Screening crystals of space group C2/m that contain oxygen for a target band gap

To find a crystal among 12 crystals of space group C2/m that contain oxygen whose band gap equals 0.9 eV within 0.1 eV, we calculated the band gap candidate by candidate using PBE+D3(BJ) in CP2K. The structures entering the calculations were taken from an earlier relaxation with PBEsol. The mean atomic mass of each candidate is already known and is listed in the following table.

| candidate | mean atomic mass (u) |
|---|---|
| LiCu7O4 | 43.0 |
| Mg2P2O7 | 20.2 |
| In2Si2O7 | 36.2 |
| Zn2As2O7 | 35.7 |
| NaCu7O4 | 44.3 |
| AlGaO3 | 28.9 |
| Mg3CuO4 | 25.1 |
| AlInO3 | 38.0 |
| TlCu7O4 | 59.4 |
| AlGaAg2O4 | 47.1 |
| Mg2Sn3O8 | 41.0 |
| SiGe2SnO8 | 35.0 |

Since earlier results for crystals of space group C2/m that contain oxygen show that a smaller band gap is mostly found where the mean atomic mass is higher, the search was directed accordingly.

1. The search started with In2Si2O7, whose band gap comes out as 2.9 eV.
2. This is above the target, so we turned to a crystal with a higher mean atomic mass, namely AlGaAg2O4 (47.1 u), which gives 0.3 eV.
3. Going by a linear estimate through the last two results, the target lies at a mean atomic mass near 44.6 u. Among the remaining crystals, NaCu7O4 is closest with 44.3 u, and it gives 0.9 eV.

With agreement within the tolerance, this crystal is the one sought, found after three runs.